## The net spin moment per atom as a criterion for choosing among films that contain iron

Among 10 films that contain iron, one with a net spin moment per atom of 2.012 μB, within 0.050 μB, is wanted. Calculations with AM05 in SIESTA 5.4.2 treat one candidate at a time. The calculations start from structures relaxed with another method, PBEsol.

The density of states near the Fermi level of each candidate has been calculated before. The table that follows reports these results.

| candidate | crystal structure | film | DOS within 0.2 eV of the Fermi level (states/eV per atom) |
|---|---|---|---|
| Fe2Co(010) | Fmmm | 6.0 Å | 0.9 |
| KFe2As2(101) | I4/mmm | 3.6 Å | 0.6 |
| FeCo2Ni3(110) | P4mm | 5.2 Å | 1.5 |
| VAlFeCo(110) | F-43m | 4.0 Å | 0.9 |
| MnFeCo2Ni2Pt2(110) | – | 8 Å, Fe at the surface | 1.1 |
| FePt(110) | P4/mmm | 9.5 Å | 0.9 |
| Fe2Ni3Pt3(111) | – | 8 Å, Pt at the surface | 0.8 |
| Fe2O3(0001) | R-3c | 6.6 Å | 0.8 |
| AlIn2Fe4(001) | – | 10 Å, In at the surface | 0.8 |
| FeCo(111) | – | 8 Å, Fe at the surface | 1.3 |

In earlier results for films that contain iron, the density of states near the Fermi level and the net spin moment per atom mostly rise together, so a higher density of states near the Fermi level points to a larger net spin moment per atom. This rule informs the choice. The first candidate is Fe2O3(0001). Its net spin moment per atom comes out as 0.933 μB. The value lies below the target. A higher density of states near the Fermi level is called for, and FeCo(111), at 1.3 states/eV per atom, gives 2.025 μB. The result falls within the tolerance around the target. This crystal is therefore the one looked for, found after two runs.